# Picking from crystals of four elements by effective electron mass

The aim is a crystal with an effective electron mass of 0.31 mₑ, within 0.02 mₑ, chosen from 9 crystals of four elements. Candidates are calculated one by one with MS2 in VASP 6.6.1. The geometries used here come from an earlier relaxation with LDA, which is a different method. Earlier calculations give me the band gap for each candidate, as follows.

| candidate | structure | band gap (eV) |
|---|---|---|
| Be2Cd2SeS3 | Pmm2 | 1.9 |
| Cs2CdSe2O6 | R-3m | 4.4 |
| Mg2Cd2SeS3 | Pmm2 | 2.2 |
| Zn2Cd2SeS3 | Pmm2 | 1.6 |
| Cd2Hg2SeS3 | Pmm2 | 0.3 |
| Sc2GaInO6 | P-3m1 | 2.6 |
| BaHf2PbO6 | P4/mmm | 3.7 |
| CsPbBr2Cl | P4/mmm | 1.5 |
| Ga3In2As3P2 | R3m | 1.0 |

Earlier results for crystals of four elements show that those with a larger band gap mostly have a larger effective electron mass. I use this to guide my choice.

My first choice is Be2Cd2SeS3, with a result of 0.24 mₑ. Too low, then. I move to Mg2Cd2SeS3, whose band gap is larger at 2.2 eV, and get 0.22 mₑ. The rule of thumb does not hold for Mg2Cd2SeS3, whose result moved away from the target. Evidently the band gap is not everything. The search goes on. Since the value lies below the target, I choose a crystal with a larger band gap. This is Sc2GaInO6 (2.6 eV), which gives 0.30 mₑ. The result lies within the tolerance of the target, which makes this the crystal I wanted.